The question is which of 13 crystals of four elements reaches a mean nearest-neighbour distance of 2.362 Å, with a tolerance of 0.010 Å. PBEsol calculations in GPAW test one candidate at a time. The table gives the mean atomic mass, already known, for every candidate.

```
candidate     structure  mean atomic mass (u)
In4B4Sb5As3        Pmm2                    84
Rb2NaBiF6        P4/mmm                    52
ScGe2Sb3Se8        C222                    85
LaIr3SiGe        P6/mmm                   136
Ga4TeSe2S3           P1                    66
TaVSiGe            Pmm2                    83
AlGa3In2Sb6        Pmm2                   100
Cu2HgGeTe4        I-42m                   114
Cs2Cu2Br3Cl3       Fmm2                    74
Co3NiRuSi10        Imm2                    41
AlIn2AsP2          P3m1                    66
BaCdPF           P4/nmm                    75
YSc2InO6            R32                    39
```

For crystals of four elements, earlier results show that the mean nearest-neighbour distance is mostly larger when the mean atomic mass is higher, so the next candidate is chosen with that in mind.

First up is Co3NiRuSi10, with a result of 2.311 Å.

The value falls short, so the next candidate has a higher mean atomic mass: Rb2NaBiF6 (52 u), giving 2.357 Å.

This crystal is the one that was looked for, so the search ends here.